## Tuning the uniaxial stress of BaMoO4 (I4_1/a) by strain along [100] under uniaxial stress

At which strain along [100] under uniaxial stress does the uniaxial stress of BaMoO4 (I4_1/a) come to -1.583 GPa, within 0.200 GPa? The question is addressed by calculations with HSE06, carried out in VASP 6.6.1. Because the runs were restricted to -3, -1.5, +1.5 and +3 %, intermediate settings are not considered here.

The first run, at +3 %, gives 1.664 GPa.

As the result is too high and more stretching needs more tensile stress, the search moves to -1.5 %. That run gives -0.808 GPa.

A straight line through the last two runs reaches the target at about -2.9 %. The nearest available setting is -3 %, which gives -1.614 GPa.

The result is close enough to the target value of -1.583 GPa, so the search ends after three runs.